# Search for the biaxial strain in the (10-10) plane that gives Al2PN (P3m1) the wanted density

Calculations with PBEsol (Quantum ESPRESSO 7.5) were used to establish which biaxial strain in the (10-10) plane brings the density of Al2PN (P3m1) to 2.725 g/cm³, with a tolerance of 0.008 g/cm³. Only the settings -1.2, 0, +1.2 and +2.4 % were accessible in the calculations.

The search begins at 0 %, where the result is 2.750 g/cm³. So far the result is too high, and stretching a crystal usually lowers its density. The search therefore moves to +1.2 %, where the value is 2.710 g/cm³. The settings 0 % and +1.2 % are neighbours among those available, and the target of 2.725 g/cm³ lies between their results. Neither result is within the tolerance, however. The closer of the two is +1.2 %, with 2.710 g/cm³, and a straight line between the two results reaches 2.725 g/cm³ at about +0.7 %.